**Finding the share of Na replaced by Ag that gives NaLiS (half-Heusler) the wanted longitudinal speed of sound**

We look for the share of Na replaced by Ag at which NaLiS (half-Heusler) has a longitudinal speed of sound of 4.220 km/s, within 0.030 km/s, and run PBE calculations in VASP to find it. We pick the answer from 0, 25, 50, 75 and 100 %, because those are the only settings we can run.

We start at 75 % and get 4.266 km/s. The value is too high. With only one run we cannot tell the direction, so a second run at 50 % follows and gives 4.441 km/s.

That step takes us away from the target, so we go the other way, to 100 %, and obtain 4.136 km/s. We find no setting that hits 4.220 km/s. The results for 75 % and 100 % sit on either side of it, both outside the tolerance. Of the two, 75 % is closer, with 4.266 km/s. A straight line through both results crosses 4.220 km/s near 84 %.

The following table collects the runs described above in the order in which they were carried out.

```
share replaced (%)	longitudinal speed of sound (km/s)
75	4.266
50	4.441
100	4.136
```